Selection of a crystal by effective electron mass from crystals of three elements

This search looked for a crystal among 11 crystals of three elements whose effective electron mass came to 0.589 mₑ within 0.020 mₑ, calculating each candidate in turn with PBEsol in GPAW 26.7.0. Structural relaxation had been carried out earlier with a different method, r2SCAN. Values of the minimum direct gap, taken from earlier calculations, were available for all candidates and are listed below.

| candidate | structure | minimum direct gap (eV) |
|---|---|---|
| NaPbI3 | cubic perovskite | 1.3 |
| RbPbBr3 | Pnma | 2.8 |
| CdPbTe2 | P3m1 | 1.3 |
| HfSiC2 | P6_3mc | 1.1 |
| AlIn3P4 | Pm | 1.1 |
| CsPbI3 | cubic perovskite | 1.3 |
| ZnCd3S4 | Pm | 1.1 |
| TiSiO4 | P-3m1 | 3.3 |
| CdPbSe2 | P3m1 | 1.5 |
| ZrHfSe4 | P2_1/m | 0.7 |
| K2PtC2 | P-3m1 | 1.0 |

The choice of candidates followed earlier results for crystals of three elements, in which a larger minimum direct gap mostly came with a larger effective electron mass.

The first candidate was TiSiO4, with an effective electron mass of 1.221 mₑ.

The value lay above the target. CdPbSe2, with a smaller minimum direct gap of 1.5 eV, was calculated next and gave 0.353 mₑ.

This was too low, so a crystal with a larger minimum direct gap came next: RbPbBr3, with 2.8 eV. It gave 0.575 mₑ.

With this result, the crystal that had been sought was found after three runs.